We look for the biaxial strain in the (0001) plane that gives Sc2P3H3O9 (P6_3/m) a volume per atom of 13.64 Å³, within 0.04 Å³, using r2SCAN calculations in the unnamed plane-wave code. The available runs cover -1.5, -0.75, 0, +0.75 and +1.5 % and nothing in between.

At -1.5 %, the first calculation yields 13.46 Å³. It is known that stretching a crystal usually gives it more volume. With the current value too low, the search moves to -0.75 % and obtains 13.65 Å³. The value meets the target of 13.64 Å³ within the tolerance. The search is complete after two runs. Between the runs, interpolation puts the exact value of 13.64 Å³ at about -0.789 %.